**Tuning the Fermi velocity of TiSe2 (CdI2 type) through the biaxial strain in the (0001) plane**

Calculations with r2SCAN+D3(BJ) in VASP are used to find the biaxial strain in the (0001) plane at which TiSe2 (CdI2 type) has a Fermi velocity of 3.234 ×10⁵ m/s, to within 0.070 ×10⁵ m/s. At settings other than -2, -1, 0, +1 and +2 %, no runs could be done.

At −1 %, the first calculation gives 3.598 ×10⁵ m/s. Because the value is too high and one run gives no direction, a second calculation is done at +1 %. The result is 2.913 ×10⁵ m/s. A linear estimate from the last two runs puts the target at about +0.1 %, so the next run is at 0 %, the nearest setting available. It gives 3.236 ×10⁵ m/s. This is within the tolerance, so the search ended after three runs.